Identification of a crystal with a specified volume per atom among crystals of space group R3m

This record covers a search among 11 crystals of space group R3m for a volume per atom of 23.084 Å³ within 0.700 Å³. The volume per atom of each candidate was calculated individually, using PET-MAD-S 1.6 in UPET. For all candidates, the mean atomic mass was available beforehand, as listed below.

```
candidate   mean atomic mass (u)
Cd2Hg5Se7                 127.18
Hg2SnPb2S5                109.46
GaCuAsBr                   72.02
HfNbCN                     74.35
MgGeSeS                    51.99
Si7Pb3                     81.82
AlBiO3                     56.79
VWCO                       65.70
Al8Sb3AsP4                 48.75
ZnHg3Te3Se                141.12
Al2AsN                     35.72
```

The choice was guided by earlier results for crystals of space group R3m, among which a higher mean atomic mass mostly went with a larger volume per atom.

The initial candidate, ZnHg3Te3Se, yielded a volume per atom of 32.205 Å³. To bring the value down, a lower mean atomic mass was needed. Hg2SnPb2S5, at 109.46 u, was calculated and returned 23.960 Å³. Too high. The next candidate, Si7Pb3, had a lower mean atomic mass (81.82 u) and gave 25.985 Å³. For Si7Pb3, the value went the wrong way despite the mean atomic mass. Other factors evidently played a part, and the search went on. To bring the value down, a lower mean atomic mass was needed. GaCuAsBr, at 72.02 u, was calculated and returned 23.250 Å³. This crystal fulfilled the target, 23.084 Å³, and the search ended after four runs.